In this example we ask at which biaxial strain in the (001) plane the density of SrTiO3 (cubic perovskite) reaches 4.92 g/cm³, within 0.01 g/cm³. We answer the question with calculations using rigid-ion Morse in LAMMPS. In the present case, a calculation can be run at 0, +0.8, +1.6 and +2.4 % only.

We begin at 0 % and obtain 5.05 g/cm³.

The current value is too high. From physics we expect the following: stretching a crystal usually lowers its density. Following this, we continue with +0.8 % and obtain 5.01 g/cm³.

If we draw a straight line through the last two runs, it meets the target at roughly +2.60 %. We therefore take the nearest available setting, +2.4 %, and obtain 4.92 g/cm³.

This lies within the tolerance, and we stop the search at this point.